### Finding the shear strain between [0001] and [1-100] at which Ce2YScO6 (P3m1) reaches a target mean nearest-neighbour distance

To find the shear strain between [0001] and [1-100] that brings the mean nearest-neighbour distance of Ce2YScO6 (P3m1) to 2.2497 Å (tolerance 0.0004 Å), we ran a series of MACE-MPA-0 calculations in MACE 0.3.16. Only the settings 0, +1.5, +3 and +4.5 % are accessible in the present set of runs.

Starting from +3 %, we obtain 2.2526 Å.

A second run at +1.5 %, made because the first value was too high and the direction not yet known, yields 2.2555 Å.

From a straight line through the two most recent points, the target lies at roughly +4.5 %. At +4.5 %, the closest setting available, we obtain 2.2497 Å.

Since this result is within the tolerance, no further runs were needed. In total, the search took three runs.